Using PBEsol in VASP 6.6.1, we look for the biaxial strain in the (0001) plane that brings the volume per atom of Nb3WMo3 (R3m) to 16.991 Å³, within 0.040 Å³. Keep in mind, though, that runs are possible at 0, +1, +2 and +3 % and nowhere in between.

First we try 0 %. That gives 16.687 Å³.

What we have so far is too low. Physics helps here: stretching a crystal usually gives it more volume. Following that, the next setting is +2 %, and it gives 17.058 Å³.

The results at 0 % and +2 % bracket the target. Running at +1 %, between the two, gives 16.876 Å³.

What we end up with is a target, 16.991 Å³, caught between +1 % and +2 %, two adjacent settings whose results both miss it by more than the tolerance. Of the two, +2 % comes closer, giving 17.058 Å³, and a linear estimate between them places the target at about +1.6 %.